We look for a crystal among 9 crystals that contain manganese whose net spin moment per atom is 1.5 μB, to within 0.1 μB. Each candidate is calculated in turn with MS2, using GPAW.

The following table lists the mean nearest-neighbour distance of each candidate, taken from earlier calculations.

| candidate | mean nearest-neighbour distance (Å) |
|---|---|
| MnZn (CsCl type) | 2.552 |
| MnAu2Sn (Heusler) | 2.861 |
| MnGa4 (Im-3m) | 2.400 |
| MnPt3 (Cu3Au type) | 2.742 |
| MnCu2PbS4 (I-42m) | 2.359 |
| Mn2TeSe (P4/mmm) | 2.794 |
| Mn3Ge (Cu3Au type) | 2.578 |
| MnHg (CsCl type) | 2.848 |
| MnAu (CsCl type) | 2.761 |

Among crystals that contain manganese, a larger mean nearest-neighbour distance has mostly gone together with a larger net spin moment per atom in earlier results. The search uses this as a guide.

Starting with MnCu2PbS4, we obtain a net spin moment per atom of 0.4 μB. The result lies below the target. We therefore move to a larger mean nearest-neighbour distance and calculate Mn3Ge (2.578 Å), which yields 1.5 μB. The search is complete after two runs, with this crystal as the result.